Matching a desired density of states near the Fermi level within films that contain tantalum

Using the unnamed code at the r2SCAN level, we calculate the density of states near the Fermi level of 10 films that contain tantalum one at a time until a value of 0.77 states/eV per atom, within 0.03 states/eV per atom, is found. The candidates are listed below together with their mean nearest-neighbour distance, as obtained in earlier calculations.

```
candidate,crystal structure,film,mean nearest-neighbour distance (Å)
TaWMo2(010),Cmm2,9.1 Å,2.71
Ta6Nb(10-11),R-3,8.2 Å,2.72
TiTaNb2Ru4(010),–,"12 Å, Ti at the surface",2.62
TaWN2(100),Imm2,4.4 Å,2.09
Ti3Ta2AlC3(11-20),–,"9 Å, Al at the surface",2.07
Ti10Ta5Bi3Sb2(110),–,"12 Å, Sb at the surface",2.80
TaNb(010),Cmmm,18.5 Å,2.82
Y4TaN5(110),I4,21.1 Å,2.22
Hf2TaSi2(100),P4/mbm,10.2 Å,2.58
TaNb2CN2(010),Imm2,6.6 Å,2.13
```

In the case of films that contain tantalum, earlier work shows that a larger mean nearest-neighbour distance is largely associated with a higher density of states near the Fermi level, and the search is steered accordingly.

The search starts with TaNb2CN2(010), yielding 0.49 states/eV per atom. The result is below the target, so Hf2TaSi2(100), with a larger mean nearest-neighbour distance of 2.58 Å, is calculated next and gives 0.66 states/eV per atom. As this falls short of the target, a crystal with a larger mean nearest-neighbour distance is chosen next: TaWMo2(010), with 2.71 Å, which gives 0.71 states/eV per atom. Since the result lies below the target, the next candidate should have a larger mean nearest-neighbour distance. The choice is Ti10Ta5Bi3Sb2(110) (2.80 Å), giving 0.79 states/eV per atom. This crystal therefore meets the criterion of 0.77 states/eV per atom, and the search concludes after four runs.